Goal: find among 12 crystals of space group Cm one with a Debye temperature of 499.8 K within 20.0 K. Candidates are calculated one after another using PET-OMAD-S in UPET. Known volumes per atom from earlier calculations, listed by candidate:

| candidate | volume per atom (Å³) |
|---|---|
| YSc4InN6 | 11.9 |
| AlInSbP | 26.8 |
| ZrSiGe4Sn2 | 24.6 |
| Nb4As3P | 16.8 |
| TaNbMo4P6 | 14.5 |
| Ga2In2SbAs3 | 26.8 |
| Mg6Se5S | 25.5 |
| Mg3CdTe4 | 33.6 |
| TaWCN | 10.5 |
| Mg4Te3S | 30.2 |
| AlIn3SbAsP2 | 26.8 |
| ZnCdSe2 | 25.1 |

The search relies on earlier results for crystals of space group Cm. In these, the Debye temperature is mostly lower where the volume per atom is larger.

Starting candidate: Ga2In2SbAs3, with 240.6 K. Too low. So the next pick has a smaller volume per atom. Nb4As3P, with 16.8 Å³, gives 417.6 K. Linear estimate: volume per atom about 12.2 Å³. Closest left: YSc4InN6, at 11.9 Å³. Value: 697.0 K. Drawing a straight line through the last two results gives a volume per atom of about 15.4 Å³. TaNbMo4P6, at 14.5 Å³, is the nearest candidate left. Its result is 501.1 K. The target was 499.8 K. This crystal meets it. No further candidates are needed.